To find which of 9 crystals of three elements reaches a mean nearest-neighbour distance of 2.86 Å within 0.03 Å, the candidates are calculated one after another with VASP 6.6.1 at the PBEsol level. Each candidate's mean atomic mass, known from the outset, is collected in the table that follows.

```
candidate  structure  mean atomic mass (u)
InAg3Au          R3m                127.08
SrCaO2          R-3m                 39.92
SrCd2S3         Cmmm                 68.10
TaNbO3            Cm                 64.37
SiSnC           P3m1                 52.94
ZrPdSi          Pnma                 75.24
AgIO3           P6_3                 56.55
LuAlO3        P2_1/m                 49.99
MnCoRu2         P3m1                 79.00
```

Among crystals of three elements, earlier results indicate that a higher mean atomic mass mostly goes together with a larger mean nearest-neighbour distance, which served as a guide in selecting the next candidate.

Calculated first, AgIO3 has a mean nearest-neighbour distance of 1.96 Å. As the result falls short of the target, the search turns to a crystal with a higher mean atomic mass, namely InAg3Au (127.08 u), and obtains 2.87 Å. After two runs, InAg3Au is found to meet the target, with 2.87 Å.